Finding a crystal with a chosen volume per atom among crystals that contain selenium

The goal is a volume per atom of 23.97 Å³, within 0.20 Å³, found among 9 crystals that contain selenium. The volume per atom of each candidate is calculated in turn with PET-MAD-S 1.6 in UPET 0.3.1. The mean atomic mass of each candidate is known in advance and listed here.

| candidate | mean atomic mass (u) |
|---|---|
| SnBi2Se4 (Fmmm) | 121.79 |
| Ta4GaTe4Se4 (F-43m) | 124.60 |
| GeSeS (C2) | 61.22 |
| Zn2SeS (P6_3mc) | 60.45 |
| NbSe2F (Amm2) | 67.46 |
| Ca3SeS2 (P-6m2) | 43.89 |
| MgZn2Se3 (P3m1) | 65.33 |
| ZnHg4Se5 (I-4m2) | 126.26 |
| ZnSn4Te4Se (I4mm) | 112.96 |

The choice is guided by earlier results for crystals that contain selenium. There, crystals with a higher mean atomic mass mostly had a larger volume per atom. The first candidate is ZnSn4Te4Se. Its volume per atom comes out at 29.97 Å³. The last result sits above the target. Next comes Zn2SeS, with its lower mean atomic mass of 60.45 u, and it gives 21.15 Å³. By a linear estimate, the target needs a mean atomic mass of about 77.24 u. Among the remaining crystals, NbSe2F is closest at 67.46 u. Its result is 27.68 Å³. Drawing a straight line through the last two results, the target should lie near a mean atomic mass of 63.48 u. The closest remaining candidate is MgZn2Se3 (65.33 u), which gave 23.89 Å³. This is the crystal we were looking for, so the search stops here.